For MgZnF4 (I4_1/amd), the pressure is sought at which the mean nearest-neighbour distance comes to 2.129 Å (within 0.002 Å). Calculations with PBE in GPAW were used for this. Runs can only be performed at the following settings: 0, 2.5, 5 and 7.5 GPa.

The initial run was done at 5 GPa and yields 2.143 Å. The value so far is too high. Since pressure usually brings the atoms closer together, the next run uses 7.5 GPa, which gives 2.130 Å. With this, the tolerance is satisfied and the search was stopped.